Calculations with PBEsol in CP2K 2026.2 tell us at which share of Si replaced by Al the density of states near the Fermi level of Co2NiPtSi4 (Pm) equals 0.43 states/eV per atom within 0.01 states/eV per atom. The available runs use 0, 6.25, 12.5 and 25 %, and nothing lies in between.

A first run at 6.25 % returns 0.30 states/eV per atom. The value is too low, but one run cannot tell us the direction. So we try 12.5 % and obtain 0.35 states/eV per atom. Drawing a straight line through the last two results, we expect the target at about 22.5 %. The closest setting we can use is 25 %, which yields 0.43 states/eV per atom. With this value inside the tolerance, no further run is needed.